From a set of 8 crystals of space group Pmma that contain oxygen, a crystal with a band gap of 4.2 eV, within 0.1 eV, is to be found by successive LDA calculations with SIESTA 5.4.2.

The following table lists the candidates together with their volume per atom, taken from earlier calculations.

| candidate | volume per atom (Å³) |
|---|---|
| TiSiO4 | 20.147 |
| CaPbO2 | 15.313 |
| HfSiO4 | 22.366 |
| CaSnO2 | 14.673 |
| SnSiO4 | 22.227 |
| WGeO5 | 10.702 |
| SiGeO4 | 18.787 |
| ZrSiO4 | 22.774 |

Earlier results for crystals of space group Pmma that contain oxygen show that a larger volume per atom mostly goes with a larger band gap, and this trend is used to guide the choice of candidates.

For SnSiO4, chosen as the starting candidate, the band gap is found to be 2.0 eV. A larger volume per atom is sought next because the value is too low, and ZrSiO4, with a volume per atom of 22.774 Å³, gives 4.2 eV. This crystal is therefore the one sought, and the search was ended after two runs.